The density of crystals that contain aluminium and the closest match to a target

A density of 4.0 g/cm³, within 0.2 g/cm³, is the target for a search among 17 crystals that contain aluminium. The calculations use PET-OMat-S in UPET, one candidate after another.

For each candidate, the mean atomic mass is already available:

| candidate | structure | mean atomic mass (u) |
|---|---|---|
| Zr2HfAl3Ni3 | Amm2 | 68.7 |
| Sc2AlGaN4 | P2/m | 30.3 |
| AlGa2In3Te4S4 | Pm | 82.1 |
| LuAl2 | cubic Laves | 76.3 |
| AlIn5As6 | Immm | 87.6 |
| Al2Ga3Sb4As | Imm2 | 82.5 |
| TaAl2 | Cmmm | 78.3 |
| Ti8Al2C3N3 | P3m1 | 32.2 |
| Al2Ga4As3P3 | Cm | 54.2 |
| Al5SbAs3P | Imm2 | 51.2 |
| SmTi2AlN | P4/mmm | 57.4 |
| Al5InN6 | R3 | 27.8 |
| Al3PN2 | Imm2 | 23.3 |
| AlInSe3 | P6_3/mmc | 75.7 |
| AlAuHg2S4 | I-42m | 94.2 |
| Al2NiPt | P2_1 | 76.9 |
| MnAl4 | Im-3m | 32.6 |

For crystals that contain aluminium, earlier results link a higher mean atomic mass to a higher density in most cases. The choice of the next candidate follows this trend. First comes Ti8Al2C3N3. Its density is 4.5 g/cm³. This is too high, so the next candidate has a lower mean atomic mass: Al5InN6, at 27.8 u. It gives 4.0 g/cm³. Its result meets the target of 4.0 g/cm³ within the tolerance, and the search among the crystals ends.